**Volume per atom of Zr2HfTiO8 (Cmmm) as a function of biaxial strain in the (001) plane**

The task is to find the biaxial strain in the (001) plane at which the volume per atom of Zr2HfTiO8 (Cmmm) reaches 11.679 Å³, within 0.020 Å³. PET-MAD-S 1.6 calculations in UPET 0.3.1 provide the answer. The setup permits calculations at -3, -2, -1 and 0 % and at no other settings.

A first calculation at 0 % returns 12.153 Å³. The current result is too high, and stretching a crystal usually gives it more volume. The search therefore tries -2 % next and obtains 11.834 Å³. A linear estimate from the last two results points to roughly -3.0 %, so the next run goes to -3 %, the closest available setting, and returns 11.681 Å³. That meets the target of 11.679 Å³ within the tolerance, and the search stops.